## The volume per atom of CaF2 (fluorite) as a function of biaxial strain in the (001) plane

We want to find the biaxial strain in the (001) plane at which the volume per atom of CaF2 (fluorite) comes to 14.172 Å³, to within 0.030 Å³, and use PBE calculations in VASP for this purpose. The calculations can only be run at the following settings: -1, 0, +1 and +2 %.

The first run, at 0 %, gives 13.985 Å³.

As stretching a crystal usually gives it more volume, and the present value is too low, the search moves towards +1 %. With this setting we obtain 14.192 Å³.

This is within the tolerance of the target, so the search ends here.